At what biaxial strain in the (001) plane is the volume per atom of TiWO4 (I-4m2) equal to 11.156 Å³, within 0.040 Å³? We settle this with PBE calculations in Quantum ESPRESSO. Keep in mind that the runs are limited to -2, -1, 0, +1 and +2 %.

Starting at +2 %, we obtain 11.538 Å³. We are too high at the moment. Recall that stretching a crystal usually gives it more volume. Following that, we try +1 % next, which gives 11.353 Å³. Going by a straight line through the two latest runs, the target sits at about -0.1 %. We run at 0 % and obtain 11.172 Å³. That is within the tolerance, so the search ends here after three runs.